Pressure as a control on the mean nearest-neighbour distance of Ti2FeSe2S2 (C2/m)

Using PBE in CP2K 2026.2, we searched for the pressure giving a mean nearest-neighbour distance of 2.33 Å for Ti2FeSe2S2 (C2/m), to within 0.01 Å. The search was limited to the settings for which runs were possible, namely 0, 5, 10 and 20 GPa.

At 0 GPa, the first result was 2.40 Å. So far the value had been too high. As pressure usually brings the atoms closer together, the search continued at 5 GPa, where the result was 2.36 Å.

From a straight line through the last two points, the target lay at about 8.7 GPa. The run at 10 GPa, the nearest setting, gave 2.33 Å. That result lay close enough to the target of 2.33 Å, so no further runs were made.